The question is at which share of B replaced by Al the lattice parameter c of B2AsP (P-4m2) reaches 5.60 Å, within 0.05 Å. I answer it with PET-OMat-S calculations in UPET 0.3.1. Runs are available only at 0, 25, 75 and 100 %.

At 75 % the result is 5.35 Å.

The result lies below the target. To see which way the value moves, I made a second run at 0 %. It comes out at 4.68 Å.

That step went the wrong way, so I switched to 100 % on the other side. It gives 5.62 Å.

This is close enough to the target of 5.60 Å, and the search ends after three runs.

An interpolation between the runs puts the exact value of 5.60 Å at about 98.1 %.